### Locating a prescribed elastic constant C33 within a set of crystals that contain tin

Out of 8 crystals that contain tin, one is sought whose elastic constant C33 equals 162.24 GPa within 9.00 GPa. The elastic constant C33 is computed candidate by candidate with PET-OMat-S in UPET 0.3.1.

The starting point is the mean nearest-neighbour distance of each candidate, taken from earlier calculations. The table lists them.

| candidate | structure | mean nearest-neighbour distance (Å) |
|---|---|---|
| Ge2SnN4 | R3m | 2.00 |
| Cs2CdSnI6 | P4/m | 3.25 |
| HgSnN2 | P3m1 | 2.13 |
| Au3Pd3Sn2 | R-3m | 2.78 |
| Si3Sn3P8 | P-6 | 2.35 |
| AlSn2 | I4/mmm | 3.03 |
| Sn3N4 | P6_3/m | 2.05 |
| Si5Ge2Sn5 | P3m1 | 2.55 |

Earlier results for crystals that contain tin show that the mean nearest-neighbour distance and the elastic constant C33 mostly move in opposite directions. This trend guides the choice of candidates. The first candidate is Sn3N4. Its elastic constant C33 comes out as 240.27 GPa. Since the result is too high, a candidate with a larger mean nearest-neighbour distance is chosen. Si3Sn3P8 has a mean nearest-neighbour distance of 2.35 Å and gives 84.52 GPa. A linear estimate from the last two results places the target near a mean nearest-neighbour distance of 2.20 Å. The closest remaining candidate is HgSnN2, at 2.13 Å. Its result is 193.62 GPa. The search ends without a match. The results so far and the rule that guided the search put the mean nearest-neighbour distance of the wanted crystal between 2.13 Å and 2.35 Å. None of the untried candidates falls in that range. The closest result was that of HgSnN2, at 193.62 GPa.